A target band gap in crystals that contain oxygen

Take 10 crystals that contain oxygen. We're looking for a band gap of 4.37 eV, to within 0.20 eV. We compute one candidate at a time, with EV93 in VASP. The structures weren't relaxed with the same method. That was done beforehand with HSE06.

We don't have to calculate the mean atomic mass. It's already known for every candidate:

| candidate | structure | mean atomic mass (u) |
|---|---|---|
| BaMoO4 | I4_1/a | 49.55 |
| Ba3Lu2O6 | I4/mmm | 77.99 |
| VAuO3 | R-3 | 59.18 |
| NbGaO4 | P2/c | 37.77 |
| CaSiO3 | cubic perovskite | 23.23 |
| Ca2SiGeO6 | Fm-3m | 27.69 |
| CoAs2O6 | P-31m | 33.86 |
| Al2O3 | R-3c | 20.39 |
| SiO2 | P6_3/mmc | 20.03 |
| SnO2 | P6_3/mmc | 50.24 |

In crystals that contain oxygen, earlier results link the two the other way round. A higher mean atomic mass mostly means a smaller band gap. We let that steer the choice.

Start with NbGaO4. It comes out at 3.36 eV.

The value is too low, so we move to a lower mean atomic mass. We take Ca2SiGeO6 (27.69 u) and get 2.54 eV.

That's the wrong way for Ca2SiGeO6, even though the rule of thumb said otherwise. So the mean atomic mass isn't everything. The search goes on. Since the value lies below the target, SiO2 is chosen for its lower mean atomic mass of 20.03 u. It yields 5.43 eV.

Put a straight line through the last two results. It puts the target at a mean atomic mass of about 22.84 u. Of those left, CaSiO3 comes closest, at 23.23 u. It gives 4.18 eV.

That is close enough to 4.37 eV. We are done after four runs.